At which share of Ta replaced by Ti does the density of states near the Fermi level of TaC (rock salt) reach 0.16 states/eV per atom, within 0.01 states/eV per atom? Calculations with PBEsol in VASP 6.6.1 answer this. Calculations are available only at the following settings: 0, 33.3, 66.7 and 100 %.

We start at 66.7 % and obtain 0.26 states/eV per atom.

The result is too high, but one run says nothing about the direction. A second run at 0 % gives 0.31 states/eV per atom.

That moved away from the target. We therefore turn to the other side and run at 100 %, which gives 0.16 states/eV per atom.

With this, the target of 0.16 states/eV per atom is met within the tolerance, and the search is complete.